The electronic permittivity of BaS2 (C2/c) should come to 5.52, give or take 0.01. We vary the biaxial strain in the (001) plane and compute the electronic permittivity with PBEsol in VASP 6.6.1. Calculations exist for 0, +1, +2 and +3 % and for no other settings.

Starting at +1 % yields 5.41. The value is too low, but the direction is not yet known. A second run at +2 % gives 5.32. The linear estimate is about −0.2 %. We use 0 %, the nearest setting, and obtain 5.52. The value is close enough. The search ends after three runs.